### Which of the crystals of space group C2/m that contain nickel has the wanted Young's modulus

This record follows a search through 10 crystals of space group C2/m that contain nickel for a Young's modulus of 257.2 GPa, within 7.0 GPa. Each candidate is calculated in turn with MACE-MPA-0, using MACE.

We already have the volume per atom of every candidate from earlier calculations. These values are:

| candidate | volume per atom (Å³) |
|---|---|
| Ni8Pd3Pt | 12.564 |
| Cr2NiTe4 | 22.988 |
| Fe4NiPtIr2 | 13.121 |
| Ga2Ni3Sb2 | 17.244 |
| MnFeNi2 | 11.440 |
| MnNi2Pt | 12.938 |
| MnCo2Ni3 | 11.323 |
| Fe3Ni2Pt | 12.340 |
| InNi2 | 14.148 |
| CsNdNi4As4 | 19.734 |

We rely on a trend seen in earlier results for crystals of space group C2/m that contain nickel. Those with a larger volume per atom mostly have a lower Young's modulus.

1. We start with Fe4NiPtIr2. Its Young's modulus is 241.7 GPa.
2. Since the value falls short of the target, Fe3Ni2Pt was taken next because of its smaller volume per atom of 12.340 Å³. The result is 194.0 GPa.
3. The rule of thumb fails for Fe3Ni2Pt, whose result lies further from the target. So the volume per atom is not the only thing that counts. We continue the search. Since the value falls short of the target, MnCo2Ni3 was taken next because of its smaller volume per atom of 11.323 Å³. The result is 252.9 GPa.

This is the crystal we were looking for, and the search ends here.